### Finding the share of Ta replaced by Hf that gives Ta3Si2Ge4 (C222) the wanted volume per atom

The task here is to find the share of Ta replaced by Hf at which Ta3Si2Ge4 (C222) has a volume per atom of 17.3 Å³, allowing 0.1 Å³ either way. The calculations use rev-vdW-DF2 in CP2K. I can only run the calculation at the following settings: 0, 33.3, 66.7 and 100 %.

My first run is at 66.7 %. The result is 16.9 Å³.

The value is too low. With only one run I cannot tell in which direction to move, so I try 100 % next and obtain 17.5 Å³.

I have to stop here without a setting that works. The target, 17.3 Å³, falls between the results for 66.7 % and 100 %, and these are adjacent settings. The nearer result belongs to 100 % (17.5 Å³). Linear interpolation gives about 89 % for the target.